The task: find the biaxial strain in the (001) plane at which ZnCdTe2 (Pmn2_1) has a volume per atom of 31.4 Å³, to within 0.1 Å³. We compute with bond-order in LAMMPS. Runs are possible at -1, 0, +1 and +2 %, and at no other setting.

The search begins at 0 %, which gives 30.6 Å³. We know that stretching a crystal usually gives it more volume. With the current value too low, this points to +2 %, which yields 31.4 Å³. That is close enough to the target 31.4 Å³, and the search ends. It takes two runs in total.